Which pressure brings the density of Ga3Sb2P (P3m1) to 5.37 g/cm³? We accept results within 0.02 g/cm³. Each run is done with UPET at the PET-OMat-S level. Only the settings 0, 1.5, 3 and 4.5 GPa are available for runs.

Starting point: 0 GPa. This gives 4.98 g/cm³. The last result is too low. The relevant physics is that pressure raises the density. 1.5 GPa lies on the side this suggests. Its result is 5.12 g/cm³.

The last two runs suggest, by a straight line, a setting of about 4.2 GPa. The closest we can use is 4.5 GPa. It gives 5.37 g/cm³. The result falls within the tolerance. The search is done, with three runs in total.